At which biaxial strain in its plane does Hf3TaSe2S6 (single layer) attain a mean nearest-neighbour distance of 2.558 Å (tolerance 0.002 Å)? This is addressed with MACE-MPA-0 calculations performed in MACE. Calculations are available only at the following settings: 0, +1.5, +3 and +6 %.

The first setting, 0 %, yields 2.536 Å. It is known that stretching a crystal usually moves its atoms apart. As the value so far is too low, the search moves to +1.5 %, which gives 2.547 Å. A straight line through the last two runs reaches the target at about +3.0 %. The nearest available setting, +3 %, gives 2.558 Å. With this result inside the tolerance, the search concludes after three runs.